Using UPET with PET-OMAD-S, the search determines the share of Na replaced by Li at which the volume per atom of NaH2N (Fddd) equals 9.11 Å³, within a tolerance of 0.10 Å³. No runs can be made between the listed settings, which are 0, 25, 50, 75 and 100 %.

At 0 %, the starting point, the result is 11.40 Å³. With the starting setting at the edge of what is available and its result above the target, the search can only proceed in one direction. It moves to 25 %, where the calculation returns 10.51 Å³.

A straight line through the last two runs reaches the target at about 64 %. The nearest available setting is 75 %, which gives 8.88 Å³. The target lies between the results at 25 % and 75 %, so the next run is at 50 %, between the two. It gives 9.14 Å³. Since the result falls inside the tolerance, the search is complete after four runs.